Picking from crystals of space group Pm that contain phosphorus by longitudinal speed of sound

Target longitudinal speed of sound: 5.8 km/s, within 0.1 km/s. Candidates: 10 crystals of space group Pm that contain phosphorus. Calculated one by one, PET-OMAD-S, UPET 0.3.1. Candidates and their mean atomic mass, known in advance:

\begin{tabular}{lr}
\hline
candidate & mean atomic mass (u) \\
\hline
Al3GaSbAs2P & 57 \\
Al2Ga2PN3 & 33 \\
Ga5InAs4P2 & 69 \\
AlSb3As3P & 81 \\
Ga3InAs2P2 & 67 \\
Ag6AsPS8 & 63 \\
In4As2PN & 82 \\
B12BiSb2As3P6 & 41 \\
Al2In2SbAsP2 & 68 \\
Al8As7P & 48 \\
\hline
\end{tabular}

Earlier results on crystals of space group Pm that contain phosphorus: as the mean atomic mass rises, the longitudinal speed of sound mostly falls. A higher mean atomic mass usually means a lower longitudinal speed of sound. This guides which candidate to try.

Ga5InAs4P2 first. Result: 4.8 km/s. Too low a result points to a lower mean atomic mass, and Al3GaSbAs2P, at 57 u, is calculated next, yielding 5.2 km/s. Linear estimate for mean atomic mass: 39 u. B12BiSb2As3P6 is closest among those left, with 41 u. Value 7.3 km/s. From the last two results, a straight line points to a mean atomic mass of about 52 u. Ran Al8As7P (48 u): 5.8 km/s. So this crystal meets the target of 5.8 km/s. Search finished after four runs.